**Finding the biaxial strain in the (001) plane that gives AlBN2 (P-4m2) the wanted bulk modulus**

Calculations with Quantum ESPRESSO at the PBEsol level are employed to determine the biaxial strain in the (001) plane at which the bulk modulus of AlBN2 (P-4m2) equals 250 GPa within 3 GPa. It should be kept in mind that the available settings are limited to 0, +1.5, +3 and +4.5 %.

The opening run is made at +3 % and returns 232 GPa. Being too low, the value calls for a second run to find the direction, and at +1.5 % this yields 249 GPa. The result is therefore close enough to the target, and the search concluded after two runs.